# Screening films that contain germanium for a target work function

Which of 12 films that contain germanium has a work function of 4.217 eV, within 0.030 eV? We calculate the work function with PBE in VASP, one candidate at a time.

The table below lists the mean nearest-neighbour distance for each candidate, taken from earlier calculations.

| candidate | crystal structure | film | mean nearest-neighbour distance (Å) |
|---|---|---|---|
| Ni2SiGe(100) | Pmn2_1 | 6.8 Å | 2.2940 |
| YPdGe(110) | half-Heusler | 4.5 Å | 2.6059 |
| NiIrGe2(100) | Pmn2_1 | 3.6 Å | 2.4154 |
| NiPdGe2(010) | P2_1/m | 5.3 Å | 2.3732 |
| CrGeTe2(10-10) | – | 11 Å, Te at the surface | 2.8253 |
| Ge2SnBi3(100) | – | 9 Å, Ge at the surface | 3.0769 |
| PtRuSiGe(001) | P2_1 | 14.8 Å | 2.3995 |
| PdGe(100) | Pnma | 11.7 Å | 2.5243 |
| HfTiGe2(010) | Amm2 | 7.6 Å | 2.6870 |
| CoNiSiGe(001) | P2_1 | 13.8 Å | 2.3431 |
| CaPd2Ge2(100) | I4/mmm | 4.4 Å | 2.5685 |
| Rh3SiGe2(001) | – | 10 Å, Si at the surface | 2.4088 |

Among films that contain germanium, earlier results show the work function mostly falling as the mean nearest-neighbour distance rises: a larger mean nearest-neighbour distance usually means a smaller work function. This guides the search. We start with CrGeTe2(10-10). Its work function is 4.354 eV. The result is above the target. We therefore pick a crystal with a larger mean nearest-neighbour distance, Ge2SnBi3(100) (3.0769 Å), and get 4.235 eV. That meets the target of 4.217 eV within the tolerance, so this is the crystal we wanted.